### A target minimum direct gap among crystals of three elements

This search looks through 9 crystals of three elements for a minimum direct gap of 4.2 eV, within 0.1 eV. I ran AM05 calculations in SIESTA for one candidate after another. The crystal structures were relaxed beforehand with PBE.

For every candidate, the mean atomic mass was known beforehand. It is listed below.

```
candidate,mean atomic mass (u)
MgCdSe2 (P3m1),73.66
Al3BN4 (Pm),18.47
GaInN2 (P4/nmm),53.14
MgTiO3 (R-3),24.03
PbZrO3 (Pnma),69.28
Sc6InN7 (Immm),34.47
Rb2Sn2O3 (R-3m),65.19
Al5As3P2 (R3m),42.16
GaAlN2 (P3m1),31.18
```

I guide the choice by a trend seen in earlier results for crystals of three elements: those with a higher mean atomic mass mostly have a smaller minimum direct gap. My first calculation was for MgCdSe2. It gave 1.4 eV. Since the value falls short of the target, I took Sc6InN7, whose mean atomic mass is lower at 34.47 u. The result was 0.4 eV. Contrary to the rule of thumb, Sc6InN7 lies further from the target. The mean atomic mass is evidently not all that counts, and I went on with further candidates. To bring the value up, I picked Al3BN4, with a lower mean atomic mass (18.47 u), and got 4.2 eV. This crystal is the one I was looking for.